We look for the strain along [0001] under uniaxial stress at which NaS (P6_3/mmc) has a minimum direct gap of 1.269 eV, within 0.004 eV, and run PBE calculations in VASP 6.6.1 to find it. A run is possible at -1, -0.5, 0, +0.5 and +1 %, and at no setting in between or beyond.

At 0 %, the first calculation yields 1.252 eV. That is too low, and one run does not show which way to go, so a second run follows at −0.5 %. It gives 1.272 eV. This lies within the tolerance, so the search stops.